## Picking out one of the films that contain nitrogen by its ionisation energy

Which of 9 films that contain nitrogen has an ionisation energy of 5.2 eV, within 0.1 eV? To find out, we calculate the ionisation energy with PBEsol in VASP, one candidate at a time. The structures themselves come from an earlier relaxation with PBE, not from the method used for the properties.

We begin with what earlier calculations tell us: the band gap of every candidate, shown in the table below.

\begin{tabular}{lrrr}
\hline
candidate & crystal structure & film & band gap (eV) \\
\hline
Sc2AlN3(10-10) & P-3m1 & 13.4 Å & 0.841 \\
YSc2GaN4(110) & – & 10 Å, Ga at the surface & 0.239 \\
ScN(110) & rock salt & 9.6 Å & 0.415 \\
YAl6In2N9(11-20) & – & 10 Å, Y at the surface & 1.436 \\
AlBPN(11-20) & P3m1 & 7.9 Å & 1.665 \\
ScInN2(11-20) & R-3m & 9.9 Å & 0.375 \\
Sc2InN3(110) & I4/mmm & 9.2 Å & 1.056 \\
Sc2GaN3(10-10) & P-3m1 & 5.5 Å & 1.974 \\
AlN(11-20) & wurtzite & 11.0 Å & 2.914 \\
\hline
\end{tabular}

Among films that contain nitrogen, earlier results show that the ionisation energy is mostly higher when the band gap is larger. This guided which candidate we tried. We start with Sc2AlN3(10-10). Its ionisation energy is 4.0 eV. That is too low. The next candidate should have a larger band gap, so we choose Sc2GaN3(10-10), with 1.974 eV, and obtain 5.4 eV. A straight line through the last two results puts the target at a band gap of about 1.812 eV. Of the candidates left, AlBPN(11-20) comes nearest, with 1.665 eV, and it gives 5.2 eV. This crystal is therefore the one we set out to find, with 5.2 eV as the target, and no further candidates needed checking.